# Searching boron-doped crystals that contain carbon for a target maximum gap near the Fermi level

The aim was to identify which of 10 boron-doped crystals that contain carbon had a maximum gap near the Fermi level of 2.8 eV within 0.1 eV. Candidates were calculated one after the other with r2SCAN in VASP 6.6.1.

Values of the distance to the site's neighbours from earlier calculations were available for all candidates and are given below.

```
candidate,crystal structure,defect,mean distance to neighbours (Å)
Si7Ge6C,R3,"B-doped, cell of 28 atoms",2.10
C,Ia-3,"B-doped, cell of 32 atoms",1.63
GeSiC2,P-4m2,"B-doped, cell of 32 atoms",1.97
TiSiC2,R3m,"B-doped, cell of 28 atoms",2.08
SnC,P6_3mc,"B-doped, cell of 32 atoms",2.21
SiC,wurtzite,"B-doped, cell of 48 atoms",1.93
Si5GeSnC5,R3,"B-doped, cell of 24 atoms",1.70
Na2MgC2O6,R-3,"B-doped, cell of 44 atoms",1.36
Si7SnC8,Cm,"B-doped, cell of 32 atoms",1.97
GeC7,P-43m,"B-doped, cell of 64 atoms",1.61
```

Earlier results for boron-doped crystals that contain carbon showed that those with a larger distance to the site's neighbours mostly had a smaller maximum gap near the Fermi level. This trend guided the choice of candidates.

For B-doped C, calculated first, the maximum gap near the Fermi level came out as 2.3 eV.

The value lay below the target, and the search moved to a smaller distance to the site's neighbours. The candidate B-doped GeC7, with a distance to the site's neighbours of 1.61 Å, gave 2.7 eV.

The result met the target of 2.8 eV within the tolerance, and this crystal was taken as the one sought.